**Which biaxial strain in the (001) plane brings Si3GeO8 (C2) to the desired strain normal to the plane**

Using PBEsol in VASP, I searched for the biaxial strain in the (001) plane at which the strain normal to the plane of Si3GeO8 (C2) equals 0.149 %, within a tolerance of 0.030 %. Only the settings -2.4, -1.2, +1.2 and +2.4 % can be run, and no values in between.

I began at -2.4 %, which gave -0.302 %.

-1.2 % was tried next, because the first run, made at the end of the range of settings, gave a value that was too low and left candidates on one side only. It gave -0.172 %.

On a straight line through the two latest runs, the target falls at about +1.8 %. The run at +1.2 %, the closest available, gave 0.153 %.

As this is within the tolerance, no further runs were needed. The search took three runs in total.